**Finding the biaxial strain in the (0001) plane that gives Al5Sb4As (R3m) a target mean nearest-neighbour distance**

Using PET-OMat-S in UPET 0.3.1, we seek the biaxial strain in the (0001) plane for which the mean nearest-neighbour distance of Al5Sb4As (R3m) comes to 2.6421 Å, allowing a tolerance of 0.0020 Å. Because the runs could be performed only at -2, -1, 0, +1 and +2 %, the search for the wanted value is restricted to these settings.

We begin at -1 %, which yields 2.6162 Å. The value so far was too low. Because stretching a crystal usually moves its atoms apart, the next run used 0 %, which gave 2.6294 Å.

The straight line through the two latest points crosses the target at about +1.0 %, and the nearest available setting, +1 %, yields 2.6427 Å. That is close enough to the target of 2.6421 Å, and the search is complete after three runs.